Setting the lattice parameter a of VCu3O4 (I-42m) by pressure

For VCu3O4 (I-42m), which pressure gives a lattice parameter a of 4.5453 Å within 0.0030 Å? Calculations with PBE in VASP 6.6.1 answer this. The run grid is fixed at 0, 2, 4 and 6 GPa. Points between these settings cannot be run.

Run 1 at 2 GPa gives 4.5672 Å.

The last result was too high. The next step follows because pressure usually shortens the lattice parameters. It is 4 GPa, which gives 4.5460 Å. This falls within the tolerance, and the search is done.